Matching a required defect formation energy within point defects in crystals that contain selenium

Sought: one of 14 point defects in crystals that contain selenium with a defect formation energy of 2.67 eV, within 0.10 eV. Candidates are calculated one at a time with PBEsol in GPAW. The table gives the maximum shift of a host atom of every candidate from earlier calculations.

```
candidate	crystal structure	defect	max. shift of a host atom (Å)
Zn2SeS	P3m1	Se vacancy (site 2 of 3), cell of 35 atoms	0.50
Ga2SeS	–	Se vacancy, sheet, cell of 31 atoms	0.38
BiSb3Te3Se3	–	Se-on-Te antisite (site 3 of 3), sheet, cell of 20 atoms	0.04
SnPb2Se3	P-3m1	Se vacancy (next to 6 Pb), cell of 23 atoms	0.13
Sn2Pb2SeS3	Cm	Pb vacancy (next to 5 S and 1 Se), cell of 31 atoms	0.17
Ge2SeS	Cm	Ge interstitial, cell of 37 atoms	0.95
Na2Si2Se5	Cmcm	Si vacancy (site 1 of 2), cell of 35 atoms	0.87
NaInSe2	R-3m	H interstitial, cell of 29 atoms	0.36
ScAl2GaSe6	R3	Ga-on-Al antisite (site 1 of 2), cell of 40 atoms	0.05
Pb2TeSe	C2/m	Pb vacancy (next to 2 Se and 4 Te), cell of 23 atoms	0.23
TeSe5	P1	Se vacancy (site 5 of 5), cell of 29 atoms	0.23
GaCuSeS	I2_12_12_1	Ga-on-S antisite, cell of 32 atoms	0.41
Pb2SeS	R-3m	Se vacancy, cell of 27 atoms	0.09
YSe	I4/mmm	Y interstitial, −2% biaxial strain in the (001) plane, cell of 33 atoms	0.70
```

Within point defects in crystals that contain selenium, earlier results show maximum shift of a host atom and defect formation energy mostly rising together, a larger maximum shift of a host atom with a higher defect formation energy. This guides the search.

1. First candidate: the Se vacancy in Pb2SeS. Its defect formation energy comes out as 2.19 eV.
2. The result lies below the target, so the Pb vacancy in Sn2Pb2SeS3 is tried next, as its maximum shift of a host atom is larger (0.17 Å). It gives 1.18 eV.
3. Against the rule of thumb, the Pb vacancy in Sn2Pb2SeS3 moved the result away from the target. The maximum shift of a host atom does not decide alone. Since we are below the target, we move to a larger maximum shift of a host atom and try the Ga-on-S antisite in GaCuSeS, with a maximum shift of a host atom of 0.41 Å. This gives 2.61 eV.

The result is within the tolerance. This crystal is the one sought, found after three runs.